The question was at which biaxial strain in the (001) plane the volume per atom of Sr2TiSnO6 (Fm-3m) reaches 12.779 Å³, to within 0.040 Å³. I've tried to answer it with PBEsol calculations in VASP 6.6.1. The set-up only allows runs at -2, -1, 0, +1 and +2 %, so I can't check any intermediate values.

I started at 0 %, which gave 12.613 Å³. So far the value had come out too low. As stretching a crystal usually gives it more volume, the sensible next step was +2 %, and that run gave 12.975 Å³. A linear estimate from the last two points puts the target at roughly +0.9 %, so the next run was at +1 %, the closest available setting, giving 12.791 Å³. That falls within the tolerance, so no further runs were needed.